Using HSE06@PBE in GPAW 26.7.0, we calculate the band gap of 8 crystals that contain silicon one at a time until one reaches 1.02 eV, within 0.20 eV. The crystal structures entering these calculations had been relaxed with PBEsol in a prior step.

The table below lists the mean atomic mass of each candidate, which is already known.

| candidate | structure | mean atomic mass (u) |
|---|---|---|
| ZrSiSn2O8 | Cmm2 | 40.4 |
| SiGeSn2N4 | Pmc2_1 | 49.3 |
| Mg4Si3GeN8 | P1 | 22.9 |
| ZrSi2GeO8 | Pm | 29.0 |
| Zr3Si3N8 | R-3m | 33.6 |
| ZrSiO4 | P6_3mc | 30.6 |
| ZrSi2Ge3N8 | C2 | 34.1 |
| ZrSiO4 | Ima2 | 30.6 |

For crystals that contain silicon, earlier results indicate that the band gap is mostly smaller where the mean atomic mass is higher. This relation helps in choosing which candidate to try.

Starting with Zr3Si3N8, we obtain a band gap of 2.34 eV. Being above the target, this result leads us to ZrSiSn2O8, which has a higher mean atomic mass of 40.4 u. The calculation returns 3.82 eV. Against the guiding tendency, ZrSiSn2O8 ends up further from the target, a reminder that the mean atomic mass is not all that counts. We carry on. Being above the target, this result leads us to SiGeSn2N4, which has a higher mean atomic mass of 49.3 u. The calculation returns 1.10 eV. That crystal meets the target within the tolerance, so the search concludes here, having taken three runs.